The density of states near the Fermi level of Zr6FeTe2 (P-62m) is to be brought to 0.912 states/eV per atom, within 0.007 states/eV per atom. The required strain along [1-100] under uniaxial stress is found by runs with PBE, done in CP2K. A separate method, PBEsol, was used earlier to relax the structures. No settings other than -3, -1.5, 0, +1.5 and +3 % can be used for the runs.

The starting point is 0 %. There, 0.830 states/eV per atom is found.
The value is too low. Which way to go cannot be told from one run. A second run at +1.5 % gives 0.802 states/eV per atom.
A straight line through the last two runs reaches the target at about -4.4 %. The nearest available setting is -3 %. It gives 0.917 states/eV per atom.
With this, the tolerance is met after three runs. No further runs are made.